We want to know the pressure for which the lattice parameter a of SnO2 (Pa-3) comes to 5.097 Å within 0.003 Å. Calculations with MACE-MPA-0, carried out in MACE, will tell us. Only 0, 2, 4, 6 and 8 GPa are available as settings for the runs, and any answer must be chosen from among them.

A first run at 2 GPa gives a value of 5.142 Å. Our current result is too high, and we know that pressure usually shortens the lattice parameters. This tells us which side of the range to search, and the next run, with 6 GPa, gives 5.112 Å. Fitting a straight line through the last two runs, we expect the target at about 8.0 GPa, so the next run is at 8 GPa, the nearest possible setting. It gives 5.098 Å. That is close enough to the target of 5.097 Å, and the search stops after three runs.